We want to find the pressure at which La2ScAl3O9 (Cmmm) has a lattice parameter c of 3.744 Å, with a tolerance of 0.002 Å. To do this, we run PBE calculations in GPAW 26.7.0 at several settings. The available settings are 0, 2, 4 and 8 GPa. Any answer therefore has to be one of these values.

To start, we try 0 GPa, which gives 3.770 Å. The result so far is too high. Since pressure usually shortens the lattice parameters, the next setting should lie on the side that corrects this, so we ran 2 GPa, which gave 3.757 Å. A linear estimate from the last two runs puts the target at roughly 4.0 GPa. The nearest setting available is 4 GPa, and the run there yields 3.744 Å. The value is within the tolerance, which completes the search after three runs.

For reference, all of these runs are collected in the following table, in the order they were carried out.

```
pressure (GPa)  c (Å)
0               3.770
2               3.757
4               3.744
```